Tuning the minimum direct gap of WO3 (ReO3 type) by shear strain between [001] and [110]

This search aimed to find the shear strain between [001] and [110] that brings the minimum direct gap of WO3 (ReO3 type) to 2.623 eV, within 0.010 eV. All runs used HSE06 in the unnamed code. The possible settings were 0, +2.25, +4.5 and +6.75 %, and runs were restricted to these.

The search began at 0 %. The result was 2.837 eV. After the first run at the end of the range gave too high a value, the only settings left were on one side of it. We ran +4.5 % next. The result was 2.704 eV. A linear estimate from the last two runs gave about +7.2 %. At +6.75 %, the nearest available setting, the result was 2.617 eV. The value was within the tolerance, so we stopped after three runs.